**Finding among crystals that contain bismuth a crystal with a target bulk modulus**

Out of 11 crystals that contain bismuth, the aim was to find one with a bulk modulus of 73.1 GPa, allowing 2.0 GPa. Candidates were calculated one after another with PET-MAD-S 1.6+D3(BJ) in UPET 0.3.1. The mean nearest-neighbour distance of each candidate was already known from earlier calculations and is listed below.

| candidate | structure | mean nearest-neighbour distance (Å) |
|---|---|---|
| Bi2Sb2Te2SeS3 | Pm | 2.79 |
| BiSbS3 | R3m | 2.73 |
| Bi4Te3S3 | Cm | 2.92 |
| Bi2Sb4Te7Se2 | Cm | 2.96 |
| BiSbI6 | P312 | 3.04 |
| BiSbN2F2 | C2/c | 2.07 |
| BiSbTeSe2 | R3m | 2.90 |
| ScBiN2 | C2/m | 2.27 |
| Bi4S4Br3Cl | Pm | 2.73 |
| Li2LaBiS4 | C2/m | 2.68 |
| BiSb3Te3Se3 | Pm | 2.90 |

The choice was guided by earlier results for crystals that contain bismuth: among them, a larger mean nearest-neighbour distance mostly came with a lower bulk modulus.

The first candidate was BiSbTeSe2, whose bulk modulus came out as 35.0 GPa.

The value lay below the target, so the search moved to a smaller mean nearest-neighbour distance. For Li2LaBiS4, with 2.68 Å, the calculation gave 46.4 GPa.

Drawing a straight line through the last two results, we estimated that the target lay at a mean nearest-neighbour distance of about 2.16 Å. The closest remaining candidate was BiSbN2F2 (2.07 Å), which gave 73.5 GPa.

This crystal met the target within the tolerance, and the search ended after three runs.